Searching crystals of two elements for a given band gap

We search 10 crystals of two elements for a band gap of 2.34 eV, allowing 0.30 eV. The candidates are calculated one after another with PBEsol+D3, using GPAW. All crystal structures had first been relaxed with HSE06+D3, and the calculations start from these.

The mean atomic mass of every candidate is already known and is listed below.

| candidate | structure | mean atomic mass (u) |
|---|---|---|
| CF4 | C2/c | 18 |
| CO2 | Pnma | 15 |
| HgO | Pnma | 108 |
| GaS | R-3m | 51 |
| As2Se3 | C2/m | 77 |
| CS2 | Cmce | 25 |
| HgSe | Pnma | 140 |
| CS2 | Pbcn | 25 |
| Se2C | Pbcn | 57 |
| CO2 | Pbcn | 15 |

For crystals of two elements, earlier results show that mean atomic mass and band gap mostly move in opposite directions: a higher mean atomic mass usually means a smaller band gap. The choice follows from this. For the first candidate, CO2 (Pnma), the calculation gives 7.68 eV. Since the value is too high, we choose As2Se3, whose mean atomic mass is higher, at 77 u. Its result is 0.49 eV. From a straight line through the two latest results, we expect the target near a mean atomic mass of 61 u. The nearest remaining candidate is Se2C, with 57 u, which gives 2.42 eV. No further crystals need to be checked, since this one is within the tolerance of the target.